### Finding a crystal with a given ionisation energy among films that contain calcium

This search looks among 15 films that contain calcium for an ionisation energy of 4.93 eV within 0.10 eV. Candidates are taken one by one, and each is calculated with HSE06 in VASP. Before these calculations, all structures were relaxed with a different method, PBE. Earlier calculations provide the band gap of all candidates, listed here.

```
candidate,crystal structure,film,band gap (eV)
CaTa2O6(100),P4_2/mnm,9.8 Å,4.4
KCaCO3F(11-20),P-6m2,5.2 Å,5.4
Sr3Ca6BiSb2P3(110),–,"9 Å, Sb at the surface",0.8
BaCaMg4N4(110),–,"11 Å, Ca at the surface",0.6
SrCaAl4Si4(11-20),–,"8 Å, Sr at the surface",0.8
Ca2TeSe(11-20),R-3m,8.7 Å,2.7
CaMg2Bi2(11-20),P-3m1,9.6 Å,1.1
CaMgAl4Si4(11-20),–,"8 Å, Mg at the surface",0.5
CaSe(110),rock salt,8.4 Å,2.9
CaGa2As2(11-20),R-3m,8.1 Å,0.7
CaMg2BiAs(11-20),–,"10 Å, As at the surface",1.1
Ca2Zn3SnSb4(10-11),–,"14 Å, Sn at the surface",0.9
Ca2HN(11-20),P-3m1,7.0 Å,1.4
CaLaAlO4(100),I4mm,7.5 Å,4.3
SrCaTeS(11-20),R3m,11.0 Å,2.4
```

Earlier results for films that contain calcium show that those with a larger band gap mostly have a higher ionisation energy, and we use this to guide the choice.

First, Ca2HN(11-20) is calculated, with a result of 2.85 eV.

The value is too low. CaTa2O6(100), whose band gap is larger at 4.4 eV, comes next and gives 8.65 eV.

We next take SrCaTeS(11-20), whose band gap of 2.4 eV is closest to the linear estimate of 2.5 eV from the last two results. It gives 4.71 eV.

From a straight line through the two most recent results, the target corresponds to a band gap of about 2.5 eV. The closest remaining crystal is Ca2TeSe(11-20) (2.7 eV), with a result of 4.99 eV.

That is within the tolerance, so the search ends with this crystal.